The search is for a crystal among 14 crystals that contain zirconium whose formation energy is −2.99 eV/atom, within 0.10 eV/atom. Candidates are calculated one at a time with PBEsol in Quantum ESPRESSO. For all candidates, the mean atomic mass is known beforehand. It is listed below.

| candidate | structure | mean atomic mass (u) |
|---|---|---|
| Mg2ZrO4 | Imma | 29 |
| Zr2SiO3 | P-6m2 | 43 |
| ZrAu7Pt | Imm2 | 185 |
| ZrCdF6 | R-3m | 40 |
| ZrIn3N4 | Pm-3m | 61 |
| Cs2ZrF6 | P-3m1 | 52 |
| ZrHf3N4 | C2/c | 85 |
| Zr2HfTaO8 | I-42m | 56 |
| Zr3GaMo3Sn | R3 | 94 |
| ZrHfNb2O8 | Pmm2 | 49 |
| Ba2ZrTiSe6 | P-3m1 | 89 |
| ZrTaW2Si4 | Pm | 94 |
| Zr7HfC8 | C2/m | 57 |
| Zr2HfTiSe8 | R3m | 87 |

Among crystals that contain zirconium, a higher mean atomic mass has mostly gone together with a higher formation energy in earlier results, and the choice of candidates follows this trend.

1. The calculation for the first candidate, Zr2HfTiSe8, yields −1.01 eV/atom.
2. This is too high, so a crystal with a lower mean atomic mass comes next: Mg2ZrO4, with a mean atomic mass of 29 u. It gives −3.03 eV/atom.

The value matches −2.99 eV/atom within the tolerance, so this is the crystal sought.